For ScS (rock salt), we search for the strain along [110] under uniaxial stress that gives a volume per atom of 17.76 Å³ within 0.01 Å³. The calculations use PET-MAD-S 1.6 in UPET. Calculations are possible at 0, +0.75, +1.5 and +2.25 % and at no intermediate or further settings.

The search begins at 0 %, where the result is 17.71 Å³. So far the result is too low, and stretching a crystal usually gives it more volume. The search therefore continues with +1.5 % and obtains 17.82 Å³.

From a linear estimate through the last two runs, the target lies at about +0.68 %. The closest setting we can use is +0.75 %, which gives 17.76 Å³. The value falls within the tolerance, and the search concludes here.